The aim is to find the pressure at which the mean nearest-neighbour distance of BaZrAl2O6 (P4/mmm) reaches 1.9688 Å, to within 0.0020 Å. Calculations with PET-OMAD-S in UPET 0.3.1 are used for this. The choice of setting is confined to 0, 5, 10 and 20 GPa.

Starting at 0 GPa gives 1.9968 Å. Because pressure usually brings the atoms closer together, a value that is too high points towards 5 GPa. That setting yields 1.9825 Å. From the last two runs, a linear estimate places the target at roughly 9.8 GPa. The run at 10 GPa, the nearest setting, yields 1.9696 Å. This is within the tolerance, so the search ends.